Which of 10 crystals of space group Cc has a band gap of 7.5 eV, within 0.2 eV? Runs with HSE06@PBE in GPAW test one candidate at a time. Before these calculations, the structures had been relaxed with PBE.

Known mean atomic mass of the candidates:

| candidate | mean atomic mass (u) |
|---|---|
| LiAsSe2 | 60.0 |
| YInTe3 | 117.3 |
| Cs3La3Si2Br4 | 99.3 |
| Au2SnS3 | 101.5 |
| InHgAsS3 | 81.1 |
| GeSe4C | 66.8 |
| AlP3O9 | 20.3 |
| InP3O9 | 27.1 |
| GaP3O9 | 23.6 |
| AlGa2N3 | 34.7 |

The choice uses a trend seen before in crystals of space group Cc. Crystals of this kind with a higher mean atomic mass mostly have a smaller band gap.

GeSe4C is calculated first. The band gap is 2.0 eV. Too low. So the next candidate has a lower mean atomic mass. This is AlP3O9, at 20.3 u. Result: 7.6 eV. The result is within the tolerance. This crystal is the answer. The search took two runs.